A crystal with a volume per atom of 48.09 Å³, within a tolerance of 1.00 Å³, is sought among 10 crystals that contain barium. Calculations are performed one crystal at a time, with PBE in VASP. Known values of the mean atomic mass for all candidates are given in the following table.

```
candidate   structure  mean atomic mass (u)
BaIr3      Cu3Au type                   178
BaGaSiCl         Pmmm                    68
BaH2             P3m1                    46
Ba3Lu      Cu3Au type                   147
BaNd            Fd-3m                   141
BaCa3O4         Pm-3m                    40
BaB              Amm2                    74
BaBi        CsCl type                   173
Ba2CeSnO6       Fm-3m                    63
Ba2ReTe4       P6/mmm                   139
```

Among crystals that contain barium, a higher mean atomic mass has mostly been found together with a larger volume per atom in earlier results, and the search is guided accordingly.

1. Starting with Ba3Lu, a value of 51.09 Å³ was obtained.
2. As the last result is too high, Ba2ReTe4, with a lower mean atomic mass (139 u), was calculated next and gave 37.36 Å³.
3. As the last result is too low, BaNd, with a higher mean atomic mass (141 u), was calculated next and gave 45.56 Å³.

The search was ended without a match. On the basis of the results so far and the rule that guided the search, the wanted crystal is expected to have a mean atomic mass between 141 u and 147 u, but none of the untried candidates falls in that range. The closest result was obtained for BaNd, at 45.56 Å³.